### Selecting from crystals of the CsCl type by lattice parameter a

Which of 15 crystals of the CsCl type has a lattice parameter a of 3.2725 Å, within 0.0500 Å? We answer this one candidate at a time. Each calculation uses revPBE in SIESTA.

We already know the mean atomic mass of every candidate. The table lists these values.

```
candidate,mean atomic mass (u)
WMo,139.90
ZrCu,77.39
LaBi,173.94
AlRu,64.03
TaNb,136.93
ZnCu,64.46
MnZn,60.16
MoSb,108.86
GaRu,85.40
FeNi,57.27
ZrPt,143.15
AlCu,45.26
NiW,121.27
ZrRh,97.07
CsCl,84.18
```

Among crystals of the CsCl type, a higher mean atomic mass mostly goes with a larger lattice parameter a. Earlier results show this. We use it to pick the next candidate.

The first candidate is MnZn. Its lattice parameter a comes out as 3.0510 Å.

This is too low. So a crystal with a higher mean atomic mass comes next. That is CsCl, with a mean atomic mass of 84.18 u. It gives 4.2287 Å.

A straight line through the last two results puts the target at a mean atomic mass of about 64.68 u. Among those left, ZnCu comes nearest, at 64.46 u. It gives 2.9691 Å.

The result lies below the target. So we move to a higher mean atomic mass. ZrCu, with 77.39 u, gives 3.2850 Å.

This crystal is the one we were looking for. The search ends.